Finding a target formation energy in crystals that contain niobium

Goal: among 11 crystals that contain niobium, find one whose formation energy is −2.97 eV/atom within 0.10 eV/atom. Calculations use PBEsol in VASP 6.6.1, one crystal at a time.

The table lists the known mean atomic mass of every candidate.

```
candidate   structure  mean atomic mass (u)
ScNb2InO8          P2                 39.47
Zr2Nb2MoN5        R3m                 53.42
BaScNbSnO6        R3m                 48.99
NbCr5C6          Pmmm                 35.41
Ti2NbCN2         I4mm                 38.11
NbW4             Fmmm                165.65
TaNbSi           Fmmm                100.65
NbSnO4           Cmmm                 45.94
Ca2TiNbO6      P4/mmm                 31.69
MgSc2NbO6         R32                 30.31
Nb2SiS           Imm2                 61.49
```

Earlier results show a trend for crystals that contain niobium. A higher mean atomic mass usually comes with a higher formation energy. We choose candidates with this in mind. The search begins with NbCr5C6. The result is 0.01 eV/atom. This is too high, so we pick a crystal with a lower mean atomic mass: MgSc2NbO6, at 30.31 u. It gives −2.91 eV/atom. This crystal fits, and the search is done after two runs.